We want to find the strain along [11-20] under uniaxial stress at which the static permittivity of NaLi2H3 (P-3m1) comes to 13.09, to within 0.04, using PBEsol calculations in Quantum ESPRESSO 7.5. The available settings are -2, -1, 0, +1 and +2 %, and any answer must come from this list.

The search begins at -1 %, with a result of 12.32. Too low, and with one run we do not know in which direction to change the setting. The second run, at 0 %, gives 12.50. Since the last step did not go far enough, the next setting is +1 %, further in the same direction, with a result of 12.74. A linear estimate from the two most recent runs gives about +2.5 %. The nearest available setting is +2 %, which yields 13.10. The value is within the tolerance, and we stopped the search at this point, after four runs in total.